The question is what biaxial strain in the (10-10) plane brings the band gap of ZnS (P6_3mc) to 3.36 eV, give or take 0.01 eV. It is settled by HSE06 calculations in VASP 6.6.1. No setting other than -2, -1, 0, +1 and +2 % can be run.

The first run, at 0 %, gives 3.33 eV. The value is below the target. With only one run the direction is unclear, so +1 % is tried next, giving 3.21 eV. This went the wrong way, so -1 % is tried instead. It gives 3.36 eV. That meets the target of 3.36 eV within the tolerance, so no further runs are needed.

For reference, the runs above in the order they were made.

| strain (%) | band gap (eV) |
|---|---|
| 0 | 3.33 |
| 1 | 3.21 |
| -1 | 3.36 |